# Searching crystals with the zinc-blende structure for a target elastic constant C44

The question is which of 11 crystals with the zinc-blende structure has an elastic constant C44 of 14.11 GPa, within 3.00 GPa. The elastic constant C44 is calculated with SevenNet-0 in SevenNet 0.13.0, one candidate at a time.

For reference, the table gives the volume per atom of all candidates. The numbers are from earlier calculations.

| candidate | volume per atom (Å³) |
|---|---|
| AlAs | 23.5 |
| NbC | 14.4 |
| CdSe | 30.0 |
| SiC | 10.5 |
| BeTe | 22.8 |
| GaP | 20.9 |
| BP | 11.6 |
| ZnO | 12.4 |
| HgS | 27.1 |
| ZnTe | 29.6 |
| InN | 16.2 |

For crystals with the zinc-blende structure, earlier data link volume per atom and elastic constant C44 in opposite directions. A larger volume per atom mostly comes with a lower elastic constant C44. The search follows this link.

First, BeTe is calculated. It gives 20.22 GPa. The last result is too high. A larger volume per atom should help, so AlAs (23.5 Å³) is calculated. It gives 43.61 GPa. The result for AlAs moved away from the target, against the rule of thumb. So the volume per atom is not all that counts. The search goes on. With the result too high, HgS is calculated next, as its volume per atom of 27.1 Å³ is larger. The value obtained is 12.79 GPa. This crystal meets the target. No further candidates were checked.